We ask at which pressure the density of ZrTi3Si4 (Pmm2) reaches 5.00 g/cm³, within 0.03 g/cm³, and answer this with calculations using PBE in VASP 6.6.1. Only the settings 0, 5, 10 and 15 GPa enter the calculations, so the answer must come from among them.

At 0 GPa, the first calculation yields 4.57 g/cm³. The current result is too low, and pressure raises the density. The next run therefore uses 5 GPa and yields 4.83 g/cm³. A straight line through the last two runs reaches the target at about 8.3 GPa. The nearest available setting is 10 GPa, and it gives 4.99 g/cm³. This meets the target of 5.00 g/cm³ within the tolerance, so no further runs are needed.